# Picking a crystal by its maximum zone-centre phonon frequency without LO shift from among crystals that contain platinum

Among 12 crystals that contain platinum, I looked for a maximum zone-centre phonon frequency without LO shift of 381.01 cm⁻¹ to within 8.00 cm⁻¹, calculating one candidate at a time with HSE06 in the unnamed plane-wave code.

For every candidate, the mean atomic mass is already known:

```
candidate     structure  mean atomic mass (u)
Pt4Mo              I4/m                   175
PtRu          CsCl type                   148
Pt4SiGe          P4/mmm                   147
Ag3Pt            I4/mmm                   130
Al3Pt        Cu3Au type                    69
V2Zn5Pt            C222                    78
NiPt2Sn          P4/mmm                   142
TiAlPt2          P4/mmm                   116
Ti4PdPt3Ge4       P-43m                    98
PtRu             P4/nmm                   148
Pd3PtSi8          Pm-3m                    62
Al2NiPt         Heusler                    77
```

Earlier results offer a useful hint for crystals that contain platinum. Those with a higher mean atomic mass mostly have a lower maximum zone-centre phonon frequency without LO shift, so I chose with that in mind. First up is V2Zn5Pt, with a maximum zone-centre phonon frequency without LO shift of 241.37 cm⁻¹. The value is too low, so the next candidate has a lower mean atomic mass: Pd3PtSi8, at 62 u, giving 384.45 cm⁻¹. With this, the search is over: this crystal is the one I was after.